I sought the biaxial strain in the (100) plane at which the density of Ta2O5 (Pmmn) reaches 7.464 g/cm³ within 0.010 g/cm³, using PBE calculations in VASP. Calculations can be carried out only at the following settings: -0.75, 0, +0.75 and +1.5 %.

I started the search at 0 %, which gave 7.398 g/cm³. Given that stretching a crystal usually lowers its density, and that the value so far was too low, the appropriate next setting was −0.75 %. At this setting I found 7.466 g/cm³. This lies within the tolerance around the target of 7.464 g/cm³, so I ended the search after two runs. Interpolating between the runs, exactly 7.464 g/cm³ would be reached at about −0.728 %.